For AlGa3In2P6 (Cm), the aim is a volume per atom of 22.06 Å³, within 0.04 Å³. The question is what biaxial strain in the (100) plane gets there, and PET-MAD-S 1.6 calculations in UPET answer it. The search is confined to -0.8, 0, +0.8 and +1.6 %, as these are the only settings at which runs can be made.

The first run, at +0.8 %, gives 22.31 Å³.

It is well established that stretching a crystal usually gives it more volume. Given that the current value is too high, 0 % is the natural next choice, and it yields 22.06 Å³.

That is within the tolerance, so the search ends after two runs.